Exercise: the strain along a shortest lattice vector under uniaxial stress that gives BiSb5Te6Se3 (single layer) a chosen electron affinity

The electron affinity of BiSb5Te6Se3 (single layer) is to reach 4.216 eV, within 0.010 eV, by a suitable choice of strain along a shortest lattice vector under uniaxial stress. Calculations with revPBE+D3(BJ) in CP2K 2026.2 find it. Structures: relaxed with PBEsol before the calculations reported here. We may compute the crystal at -1.5, -0.75, 0, +0.75 and +1.5 % and at no other setting.

Run 1, at -1.5 %, gives 4.124 eV. Result of the first run: too low, at the end of the range. Hence the search continues on the one remaining side, with 0 %, which gives 4.209 eV. Close enough to 4.216 eV, within the tolerance. Done.